Target volume per atom of Sr3V2O8 (R-3m): determination of the required strain along [0001] under uniaxial stress

The strain along [0001] under uniaxial stress at which the volume per atom of Sr3V2O8 (R-3m) reaches 14.747 Å³ within 0.006 Å³ is sought. It is determined by MACE-MPA-0 calculations with MACE. Calculations can be carried out only at -1.2, 0, +1.2 and +2.4 %.

Starting at 0 %, the result is 14.704 Å³.

It is known that stretching a crystal usually gives it more volume. With the current value too low, +1.2 % was therefore chosen next, and 14.745 Å³ was obtained. This is within the tolerance, and the search ends.